The aim of this search is to find which of 12 crystals that contain thallium has a bulk modulus of 22 GPa, within 3 GPa. The bulk modulus is calculated for one candidate at a time with r2SCAN in GPAW 26.7.0. Earlier calculations give the following values of the mean nearest-neighbour distance for the candidates.

```json
[
  {"candidate": "TlPbI3", "structure": "cubic perovskite", "mean nearest-neighbour distance (Å)": 3.40},
  {"candidate": "LaTlS2", "structure": "R-3m", "mean nearest-neighbour distance (Å)": 3.00},
  {"candidate": "InTlSe2", "structure": "I4/mcm", "mean nearest-neighbour distance (Å)": 2.83},
  {"candidate": "GaTlTe2", "structure": "I4/mcm", "mean nearest-neighbour distance (Å)": 2.85},
  {"candidate": "YTl3", "structure": "Cu3Au type", "mean nearest-neighbour distance (Å)": 3.34},
  {"candidate": "Li3TlSe3", "structure": "Pm-3m", "mean nearest-neighbour distance (Å)": 2.78},
  {"candidate": "Li3TlTe2Se", "structure": "P4/mmm", "mean nearest-neighbour distance (Å)": 2.87},
  {"candidate": "Sc3TlC", "structure": "Pm-3m", "mean nearest-neighbour distance (Å)": 2.46},
  {"candidate": "Lu3TlC", "structure": "Pm-3m", "mean nearest-neighbour distance (Å)": 2.57},
  {"candidate": "TlAgS2", "structure": "I-42d", "mean nearest-neighbour distance (Å)": 2.55},
  {"candidate": "TlCuS2", "structure": "P-4m2", "mean nearest-neighbour distance (Å)": 2.38},
  {"candidate": "Y3TlC", "structure": "Pm-3m", "mean nearest-neighbour distance (Å)": 2.66}
]
```

Earlier results for crystals that contain thallium show that those with a larger mean nearest-neighbour distance mostly have a lower bulk modulus, and this guides the choice of candidates.

The first candidate is Lu3TlC, whose bulk modulus comes out as 95 GPa.

The result lies above the target. Accordingly, TlPbI3 was selected, whose mean nearest-neighbour distance of 3.40 Å is larger. Its calculation yielded 18 GPa.

The last two results, taken on a straight line, point to a mean nearest-neighbour distance of approximately 3.36 Å. This is best matched among the remaining crystals by YTl3, with 3.34 Å. The result was 56 GPa.

The search is complete, and it has not produced a match. Taking the results to date and the guiding rule into account, the mean nearest-neighbour distance of the wanted crystal should be between 3.34 Å and 3.40 Å. The untried candidates do not include any with a value in that interval. The closest result obtained was 18 GPa, for TlPbI3.